Searching crystals that contain selenium for a given volume per atom

This search runs through 10 crystals that contain selenium one by one. It stops at a volume per atom of 27.54 Å³, within 0.40 Å³. All calculations use SevenNet-l3i5 in SevenNet. Each candidate's mean atomic mass is listed below. No calculation is needed for it.

| candidate | mean atomic mass (u) |
|---|---|
| Gd8Se3SO8 (P-3m1) | 83 |
| ZrPbSeO2 (P4/mmm) | 82 |
| Ag2SeO4 (Fddd) | 51 |
| Cd5Se2S3 (R3m) | 82 |
| Zn4Te2SeS (Amm2) | 78 |
| FeSe2 (Pnnm) | 71 |
| In4TeSeO4 (Cmmm) | 73 |
| SnPb4SeS4 (R3m) | 115 |
| Fe2TeSe (P-6m2) | 80 |
| La2Se2O (Pnma) | 90 |

For crystals that contain selenium, mean atomic mass and volume per atom tend to rise together. Earlier results show a higher mean atomic mass mostly paired with a larger volume per atom. This steers the choice. The opening candidate, Gd8Se3SO8, yields 18.08 Å³. Too low. SnPb4SeS4, with a higher mean atomic mass of 115 u, comes next. It yields 27.25 Å³. This is the crystal that was looked for. The search took two runs.